**Finding the thickness of a film with (110) faces that gives AlN (zinc blende) a chosen mean nearest-neighbour distance**

Calculations with PET-OMat-S, run in UPET, can tell us at which thickness of a film with (110) faces the mean nearest-neighbour distance of AlN (zinc blende) comes to 1.8332 Å, within a tolerance of 0.0004 Å. Only the following settings can be computed: 4.6, 6.2, 7.7 and 9.3 Å.

The first run, at 4.6 Å, gives 1.8321 Å. The first run already used a setting at one end of the available range, and its result came out too low. That leaves only settings on one side to try, so the next run uses 7.7 Å. It gives 1.8528 Å. Since the runs at 4.6 Å and 7.7 Å bracket the target, we try 6.2 Å, which lies between them, and get 1.8332 Å. That result lies within the tolerance, and the search ends here, after three runs.